Among 11 crystals with the rock-salt structure, we looked for a crystal with a maximum zone-centre phonon frequency without LO shift of 409.76 cm⁻¹, within 10.00 cm⁻¹. Each candidate was calculated separately with PBEsol in VASP 6.6.1. The table below gives the bulk modulus for each candidate, taken from calculations made earlier.

```
candidate	bulk modulus (GPa)
HgS	82.46
MgSe	65.51
GaP	99.18
LaP	78.19
MgTe	50.36
MoC	362.15
MgO	161.15
NbP	185.61
LaBi	53.04
SrTe	35.65
NiS	157.60
```

Previous results for crystals with the rock-salt structure pointed to a higher maximum zone-centre phonon frequency without LO shift in those with a higher bulk modulus, and this served as the guide for the search. The calculation for the first candidate, MgO, gave 393.45 cm⁻¹. The result was below the target, and we moved to a higher bulk modulus with NbP (185.61 GPa), which gave 303.47 cm⁻¹. Against expectation from the rule of thumb, the value for NbP moved away from the target, so other factors besides bulk modulus played a part. The search was continued. With the result too low, we chose MoC, whose bulk modulus of 362.15 GPa was higher. Its calculation gave 403.94 cm⁻¹. This was the crystal we had been looking for, and the search ended there.